Among 10 crystals that contain phosphorus, we look for a bulk modulus of 146.65 GPa. A deviation of up to 3.00 GPa is accepted. Candidates are calculated one by one with PBEsol, using Quantum ESPRESSO. Here is the volume per atom for each candidate, taken from earlier calculations.

| candidate | volume per atom (Å³) |
|---|---|
| CdP4 (P2_1/c) | 20.1 |
| Al4SbAs2P (R3m) | 23.7 |
| InBPN (P3m1) | 13.7 |
| InBP2 (R3m) | 17.8 |
| BP (rock salt) | 9.9 |
| CaYPS (P4/mmm) | 22.1 |
| AlGa2AsP2 (Cm) | 21.0 |
| YPO4 (I4_1/amd) | 11.9 |
| La4AsP3 (Pm-3m) | 27.2 |
| AlIn4SbP4 (I-4) | 25.7 |

Among crystals that contain phosphorus, earlier results link volume per atom and bulk modulus: those with a larger volume per atom mostly have a lower bulk modulus. This helps us pick.

The search begins with AlGa2AsP2, which gives 80.19 GPa. Too low. We move to a smaller volume per atom and pick BP, whose volume per atom is 9.9 Å³. This gives 169.74 GPa. A straight line through the last two results reaches the target at a volume per atom near 12.8 Å³. The closest candidate still left is InBPN (13.7 Å³), which gives 136.73 GPa. A straight line through the last two results puts the target at a volume per atom of about 12.6 Å³. Of the remaining candidates, YPO4 comes nearest (11.9 Å³). It gives 146.59 GPa. This is the crystal we wanted. It took four runs.